To see where the band gap of Ga3AlN4 (R-3m) comes to 1.555 eV within 0.010 eV, I varied the biaxial strain in the (0001) plane and calculated each case with r2SCAN+D3(BJ) in VASP. Before these calculations I had relaxed the crystal structures with PBE. Of all the settings, only -0.75, 0, +0.75 and +1.5 % are open to me for runs.

I began with 0 %, which gave 1.663 eV. The value was above the target. Since a single run doesn't show the direction, I made a second one at -0.75 %, which gave 1.715 eV. The last two runs, joined by a straight line, point to about +1.56 %. I went with +1.5 %, the closest I could do, which gave 1.432 eV. Following a straight line through the last two results, I expected the target near +0.52 %. So I tried +0.75 %, the nearest setting, and got 1.554 eV. Close enough to the target, so I stopped here.